One by one, 13 crystals that contain manganese can be calculated with LDA in the unnamed code. The question is which of them has a density of 10.413 g/cm³, within 0.300 g/cm³. The mean atomic masses of all candidates are known from the start:

| candidate | mean atomic mass (u) |
|---|---|
| La2MnCoO6 (Fm-3m) | 48.8 |
| Y2MnRuO6 (Fm-3m) | 43.0 |
| MnPt (CsCl type) | 125.0 |
| MnPtGe (P6_3/mmc) | 107.5 |
| MnNi (P4/mmm) | 56.8 |
| MnFe5Se6 (P-3m1) | 67.3 |
| MnCoNi3Pt3 (P-4m2) | 109.4 |
| La2MnRuO6 (Fm-3m) | 53.0 |
| MnNiGe (P6_3/mmc) | 62.1 |
| MnN (I4/mmm) | 34.5 |
| Mn3Co4 (R-3m) | 57.2 |
| MnNiSi (P6_3/mmc) | 47.2 |
| MnCoNiW (Fmmm) | 89.1 |

Among crystals that contain manganese, a higher mean atomic mass has mostly gone with a higher density in earlier results, and the search uses this to pick candidates. The first candidate is La2MnRuO6, with a density of 7.810 g/cm³. The result lies below the target. We move to a crystal with a higher mean atomic mass, MnCoNiW (89.1 u), and get 13.197 g/cm³. A linear estimate from the last two results points to a mean atomic mass near 70.4 u. The closest remaining candidate is MnFe5Se6, with 67.3 u, and its result is 8.225 g/cm³. After three runs, the search stops here. The pattern in the data, together with the rule behind the search, places the wanted mean atomic mass somewhere between 67.3 u and 89.1 u. None of the remaining candidates lies in that interval, and the best result so far is 8.225 g/cm³, for MnFe5Se6.